How the share of Br replaced by Cl controls the density of CsCaBr3 (cubic perovskite)

For CsCaBr3 (cubic perovskite), the density depends on the share of Br replaced by Cl. The aim is a density of 3.721 g/cm³, within 0.040 g/cm³. We calculate it with PET-OMat-S+D3(BJ) in UPET. The choice of setting is limited. A run can be made at 0, 16.7, 66.7, 83.3 and 100 % only.

At 83.3 %, the starting point, the value is 3.100 g/cm³.

The value is too low, but one run gives no direction. A further run at 66.7 % is needed. It yields 3.236 g/cm³.

A straight line through the two latest results suggests about 8 %. Since 0 % is the nearest setting, we run there. It gives 3.725 g/cm³.

The target of 3.721 g/cm³ is thus met. The search required three runs.